## Finding a crystal with a chosen formation energy among crystals that contain zirconium

Which of 9 crystals that contain zirconium has a formation energy of -0.7732 eV/atom, within 0.0400 eV/atom? To find out, I calculated the formation energy with PBE+D3(BJ) in VASP for one candidate after another.

Here are the candidates with their mean nearest-neighbour distance, as found in earlier calculations:

```
candidate     structure  mean nearest-neighbour distance (Å)
Zr2TiSnS8          P2/m                               2.5114
Zr2TeSe2S            Pm                               2.6506
ZrMoTeO8           P3m1                               1.8190
Zr2TaSnSe3S5       P3m1                               2.5883
ZrWSe2S2             Pm                               2.5142
ZrO2          CdI2 type                               2.1182
ZrHfTaNbS8         P2/m                               2.4841
ZrTi3Te2Se6          Pm                               2.5943
ZrHfVTe6           P3m1                               2.8170
```

The choice of candidates follows earlier results for crystals that contain zirconium: there, those whose mean nearest-neighbour distance is larger mostly have a formation energy that is higher as well.

The search began with ZrMoTeO8, which gave a formation energy of -1.9156 eV/atom. The result was below the target, so the next run was ZrHfTaNbS8, with its larger mean nearest-neighbour distance of 2.4841 Å. It gave -1.3790 eV/atom. To bring the value up, I turned to a crystal with a larger mean nearest-neighbour distance. That was Zr2TeSe2S, at 2.6506 Å, which gave -1.2944 eV/atom. Since the result was too low, the next candidate needed a larger mean nearest-neighbour distance. I chose ZrHfVTe6, with 2.8170 Å, and got -0.6478 eV/atom. The search ended with no crystal found. From the rule I followed and the values collected so far, I expected the mean nearest-neighbour distance of the wanted crystal to fall between 2.6506 Å and 2.8170 Å. No candidate left untried has a mean nearest-neighbour distance in that interval. Of the crystals I did compute, ZrHfVTe6 came closest, with -0.6478 eV/atom.